**Minimum direct gap of BN (wurtzite) as a function of pressure**

At which pressure does the minimum direct gap of BN (wurtzite) reach 9.035 eV, to within 0.005 eV? Calculations with r2SCAN+D3(BJ) in GPAW answer this. No setting other than 0, 3, 6 and 9 GPa can be run.

First run at 3 GPa: the result is 9.076 eV. The value is above the target. With only one run the direction is unclear, so 6 GPa is tried next, giving 9.114 eV. Drawing a straight line through the last two results puts the target near -0.2 GPa. At 0 GPa, the nearest available, the value is 9.038 eV. This lies close enough to the target of 9.035 eV, and the search stops after three runs.

The runs so far, listed in the order in which they were carried out.

| pressure (GPa) | minimum direct gap (eV) |
|---|---|
| 3 | 9.076 |
| 6 | 9.114 |
| 0 | 9.038 |